Which of 8 elemental crystals has a density of states at the Fermi level of 1.653 states/eV per atom, within 0.050 states/eV per atom? We calculate the density of states at the Fermi level for one candidate at a time, with LDA in the unnamed code. From earlier calculations we already know the mean nearest-neighbour distance for each candidate:

| candidate | mean nearest-neighbour distance (Å) |
|---|---|
| Ag (P6_3/mmc) | 2.820 |
| Ni (fcc) | 2.420 |
| Fe (fcc) | 2.386 |
| Cu (P6_3/mmc) | 2.487 |
| Cu (fcc) | 2.488 |
| Ni (P6_3/mmc) | 2.419 |
| Au (P6_3/mmc) | 2.845 |
| Ir (fcc) | 2.695 |

Earlier results for elemental crystals show that those with a larger mean nearest-neighbour distance mostly have a lower density of states at the Fermi level. We use this to guide the choice.

Candidate one is Ni (P6_3/mmc), and its density of states at the Fermi level is 1.796 states/eV per atom. That is too high, so the next crystal should have a larger mean nearest-neighbour distance: Cu (P6_3/mmc), with 2.487 Å. It gives 0.298 states/eV per atom. A linear estimate from the last two results points to a mean nearest-neighbour distance near 2.425 Å. The closest remaining candidate is Ni (fcc), at 2.420 Å, which gives 1.629 states/eV per atom. That is close enough to the target of 1.653 states/eV per atom, so this crystal is the answer.